The task is to find which of 8 sheets that contain bismuth has a band gap of 0.486 eV, within 0.030 eV. The band gap is calculated for one candidate at a time, with vdW-DF-cx in SIESTA.

Earlier calculations give the mean nearest-neighbour distance of each candidate. The table lists them.

```
candidate                     form  mean nearest-neighbour distance (Å)
In2BiSb               single layer                                2.991
SnBiSbTe4                 2 layers                                3.100
Bi2TeSe2   turned 180°, Se over Te                                2.968
GeBi2Te4                  2 layers                                3.048
YBi2SbS6              single layer                                2.702
MnBi2Te4              single layer                                2.994
BiSbSe3               single layer                                2.883
BiSbBr6               single layer                                2.857
```

The candidates are sheets that contain bismuth. For such sheets that contain bismuth, earlier results link a larger mean nearest-neighbour distance with a smaller band gap in most cases. The choice relies on this link.

1. A first calculation for BiSbBr6 gives 2.596 eV.
2. The result is too high. Next comes SnBiSbTe4, with a larger mean nearest-neighbour distance of 3.100 Å. Its value is 0.479 eV.

Result for SnBiSbTe4: 0.479 eV. It meets the target. The search needed two runs.